At which pressure does the lattice parameter a of MgAu (CsCl type) come to 3.213 Å, within 0.006 Å? Calculations with MACE-MPA-0, carried out in MACE, are used to answer this. The settings for which runs can be made are limited to 0, 4, 8 and 12 GPa. Values between or beyond these cannot be calculated.

The initial calculation at 4 GPa yields 3.250 Å.

With the value too high, the choice of the next setting follows from physics: pressure usually shortens the lattice parameters. The run at 8 GPa gives 3.210 Å.

This is within the tolerance, and the search ends here.